At what biaxial strain in the (001) plane would the band gap of Mg2GeSnN4 (Pc) reach 1.92 eV, within 0.01 eV? Calculations with PBE in SIESTA 5.4.2 were used to find out. The atomic positions and cells came from an earlier relaxation with PBEsol. Only a fixed set of settings was available for the simulations: -1, 0, +1 and +2 %.

At +2 %, the starting point, the result was 1.80 eV. Since the first run, at one end of the settings, had landed too low, the remaining candidates all lay on one side of it. The calculation at 0 % followed and returned 1.92 eV. That was close enough to 1.92 eV, and the search ended after two runs.